Matching a target minimum direct gap among crystals that contain aluminium

This search looked for a crystal among 11 crystals that contain aluminium whose minimum direct gap came to 4.55 eV within 0.20 eV, calculating each candidate in turn with WC in GPAW 26.7.0. The crystal structures had been relaxed beforehand with PBE.

The known values of mean atomic mass for the candidates were:

<table>
<tr><th>candidate</th><th>mean atomic mass (u)</th></tr>
<tr><td>AlIn2N3 (I-4m2)</td><td>50</td></tr>
<tr><td>AlIn5P6 (Pm)</td><td>66</td></tr>
<tr><td>Al6GaBAs8 (P-42m)</td><td>53</td></tr>
<tr><td>Al2InSbAs2 (Imm2)</td><td>73</td></tr>
<tr><td>CaHfAl2O6 (Imm2)</td><td>37</td></tr>
<tr><td>Al3InN4 (Pm)</td><td>31</td></tr>
<tr><td>Al2Ga3InP6 (Pm)</td><td>47</td></tr>
<tr><td>TaAlO4 (C2/m)</td><td>45</td></tr>
<tr><td>AlInO3 (R-3c)</td><td>38</td></tr>
<tr><td>AlGa2P2N (Imm2)</td><td>40</td></tr>
<tr><td>LiAlO2 (P4_12_12)</td><td>16</td></tr>
</table>

In earlier results for crystals that contain aluminium, those with a higher mean atomic mass had mostly shown a smaller minimum direct gap. The candidates were selected on this basis. Al2Ga3InP6 was calculated first and gave 1.45 eV. The value lay below the target. LiAlO2, with a lower mean atomic mass of 16 u, was calculated next and gave 4.47 eV. This crystal met the tolerance, and the search stopped after two runs.